r2SCAN+rVV10 calculations in VASP locate the strain along [001] under uniaxial stress that gives GeSe (Pnma) a transverse strain of 0.18 %, within 0.04 %. The available runs cover -1.5, -0.75, +0.75 and +1.5 % and no settings in between.

The search begins at +1.5 %, which gives -0.36 %.

The current result is too low, and a crystal that is stretched in one direction usually shrinks across it. The search therefore tries +0.75 % next and obtains -0.20 %.

The linear estimate from the last two runs puts the target near -1.03 %. We run the closest setting, -0.75 %, and get 0.19 %.

This lies within the tolerance around the target of 0.18 %, so the search stops after three runs.

The runs described above appear below in chronological order.

| strain (%) | transverse strain (%) |
|---|---|
| 1.5 | -0.36 |
| 0.75 | -0.20 |
| -0.75 | 0.19 |